We look for the pressure at which WMoO6 (P2_1/m) has a volume per atom of 13.90 Å³. A deviation of up to 0.04 Å³ is accepted. The calculations use SevenNet-0 in SevenNet 0.13.0. Calculations are available only at 0, 4, 8 and 12 GPa.

At 0 GPa, the first run gives 14.54 Å³. The current value is too high. From physics, pressure lowers the volume per atom. The search therefore moves to 4 GPa. This run gives 14.18 Å³. A straight line through the last two runs reaches the target at about 7.1 GPa. The nearest available setting is 8 GPa. It gives 13.89 Å³. The result falls inside the tolerance. The search is complete.